Aim: find which of 10 point defects in crystals that contain aluminium has a maximum gap near the Fermi level of 2.227 eV, within 0.070 eV. The maximum gap near the Fermi level is calculated with PBE in the unnamed code, one candidate at a time. Table: distance to the site's neighbours for each candidate, from earlier calculations.

| candidate | crystal structure | defect | mean distance to neighbours (Å) |
|---|---|---|---|
| AlGa2N3 | P6_3mc | Pb-doped, cell of 36 atoms | 2.28 |
| AlAgSe2 | I2_12_12_1 | Cd-doped, −1.5% biaxial strain in the (100) plane, cell of 32 atoms | 2.74 |
| AlIn5As2P4 | Cm | Sn-doped, cell of 36 atoms | 2.65 |
| ScAlN2 | P-3m1 | Hf-doped, cell of 48 atoms | 2.19 |
| TaAlN2O | Cc | W-doped, cell of 30 atoms | 1.90 |
| Al3Ga2InN6 | P1 | Mn-doped, cell of 36 atoms | 2.00 |
| AlGaInN3 | Cm | Zn-doped, cell of 24 atoms | 2.03 |
| AlGa5N6 | R3 | 8.33% O | 2.04 |
| ScAlIn2O6 | P-6m2 | N-doped, cell of 30 atoms | 1.99 |
| ScAlInN3 | Cc | Zn-doped, cell of 36 atoms | 2.03 |

Earlier results for point defects in crystals that contain aluminium show a trend. Those with a larger distance to the site's neighbours mostly have a smaller maximum gap near the Fermi level. This guides the choice of candidates.

Pb-doped AlGa2N3 is calculated first. The maximum gap near the Fermi level is 1.115 eV. Too low. So the next candidate has a smaller distance to the site's neighbours. This is N-doped ScAlIn2O6, at 1.99 Å. Result: 1.367 eV. Below the target. Next candidate: W-doped TaAlN2O, with a smaller distance to the site's neighbours of 1.90 Å. Result: 2.235 eV. This crystal meets the target. The search is complete.